# Adjusting biaxial strain in the (0001) plane to reach a set Fermi velocity for TaCu (R-3m)

For TaCu (R-3m), the biaxial strain in the (0001) plane that gives a Fermi velocity of 5.419 ×10⁵ m/s, within 0.020 ×10⁵ m/s, is sought here with PBEsol in VASP. The accessible settings are limited to 0, +0.75, +1.5 and +2.25 %, and no intermediate values can be run.

The first run, at +0.75 %, gives 5.314 ×10⁵ m/s. This is too low, and one run does not show which way to go, so a second run is made at +2.25 %. It gives 5.042 ×10⁵ m/s. Next, a linear estimate through the last two runs gives about +0.17 %, so the run is made at 0 %, the nearest available. It gives 5.419 ×10⁵ m/s. Here the result falls within the tolerance, which concludes the search.